Search among 11 crystals that contain lead for a mean nearest-neighbour distance of 2.949 Å, within 0.040 Å. Each mean nearest-neighbour distance is calculated separately, with PET-OMAD-S in UPET 0.3.1. The mean atomic mass of each candidate is already known:

<table>
<tr><th>candidate</th><th>structure</th><th>mean atomic mass (u)</th></tr>
<tr><td>SiGe2Pb3</td><td>P3m1</td><td>132</td></tr>
<tr><td>SnPbSeS</td><td>C2</td><td>109</td></tr>
<tr><td>Ba3Nb4Pb3S16</td><td>C2/m</td><td>74</td></tr>
<tr><td>SiGe2Pb</td><td>I-42d</td><td>95</td></tr>
<tr><td>Ta2PbO6</td><td>P-31m</td><td>74</td></tr>
<tr><td>Cd4PbSe2S3</td><td>I4mm</td><td>91</td></tr>
<tr><td>ZnPb5SeS5</td><td>P2</td><td>112</td></tr>
<tr><td>Si5Pb</td><td>P2/m</td><td>58</td></tr>
<tr><td>Pb6As3P</td><td>R-3m</td><td>150</td></tr>
<tr><td>ZrTiPb2O6</td><td>I4mm</td><td>65</td></tr>
<tr><td>CsPbCl3</td><td>cubic perovskite</td><td>89</td></tr>
</table>

The choice rests on earlier results for crystals that contain lead. In these, the mean atomic mass and the mean nearest-neighbour distance mostly rise together.

The first candidate is Si5Pb. Its mean nearest-neighbour distance comes out at 2.402 Å.

The value falls short. The choice moves to a higher mean atomic mass: SnPbSeS, at 109 u. It gives 2.874 Å.

Linear estimate from the last two results: a mean atomic mass of about 117 u. The nearest remaining candidate is ZnPb5SeS5 (112 u). Result: 2.654 Å.

For ZnPb5SeS5 the value went the wrong way. The rule of thumb failed here. The mean atomic mass is not the only factor. The search continues. Since the result is too low, the next candidate has a higher mean atomic mass. This is SiGe2Pb3, with 132 u. Its result: 2.707 Å.

Too low. Next comes a crystal with a higher mean atomic mass, Pb6As3P (150 u). Result: 2.929 Å.

The tolerance is met, so this is the crystal we wanted.